### Screening films that contain germanium by electron affinity

We searched 13 films that contain germanium for an electron affinity of 4.668 eV (tolerance 0.100 eV), calculating one candidate after another with PBEsol in GPAW 26.7.0.

For each candidate, the mean nearest-neighbour distance from earlier calculations is as follows:

| candidate | crystal structure | film | mean nearest-neighbour distance (Å) |
|---|---|---|---|
| SiGeO4(100) | Pmn2_1 | 7.0 Å | 1.771 |
| CdGeP2(110) | I-42d | 4.0 Å | 2.313 |
| Ge2TeSe(11-20) | R3m | 8.2 Å | 2.639 |
| Si2Ge2Br(010) | – | 13 Å, H-capped, Br at the surface | 2.333 |
| GeTe(001) | rock salt | 6.4 Å | 2.671 |
| BeGeAs2(11-20) | R3m | 7.6 Å | 2.271 |
| Sc2GeTe4(100) | I-4m2 | 8.7 Å | 2.787 |
| Mg2Ge(111) | antifluorite | 7.3 Å | 2.718 |
| Ge2SnSe2S(11-20) | P3m1 | 5.9 Å | 2.480 |
| Ge4F(0001) | – | 13 Å, H-capped, F at the surface | 2.175 |
| Si3Ge2C(100) | I-4m2 | 3.6 Å | 2.087 |
| Cu2GeS3(010) | Cc | 11.2 Å | 2.236 |
| CaSiGe(11-20) | R3m | 9.7 Å | 2.604 |

The choice is guided by earlier results for films that contain germanium: in these, a larger mean nearest-neighbour distance usually comes with a smaller electron affinity.

For Ge4F(0001), the first candidate, the electron affinity is 6.939 eV.

The result is above the target, so we moved to Sc2GeTe4(100), whose mean nearest-neighbour distance is larger at 2.787 Å. It gives 4.212 eV.

A straight line through the last two results puts the target at a mean nearest-neighbour distance of about 2.685 Å. Of those left, GeTe(001) comes nearest (2.671 Å), and it gives 4.300 eV.

The last two results, taken on a straight line, point to a mean nearest-neighbour distance near 2.186 Å. Next is Cu2GeS3(010), closest at 2.236 Å. It gives 4.616 eV.

This meets the target of 4.668 eV, so it is the crystal in question.